For CuBSe2 (I-42d), the goal is a minimum direct gap of 1.141 eV within 0.020 eV, and LDA calculations in VASP are used to find the biaxial strain in the (100) plane that achieves it. Only the settings -4.5, -3, -1.5 and 0 % were available for the calculations, and any answer must be drawn from them.

The search opens with a run at 0 %, which gives 1.341 eV. With the first run at a limit of the range and its value too high, the search could move in one direction only. It turned next to -3 %, and the result was 1.128 eV. This lies within the tolerance, so the search ends here. Interpolated between the calculated settings, the point giving exactly 1.141 eV lies at about -2.82 %.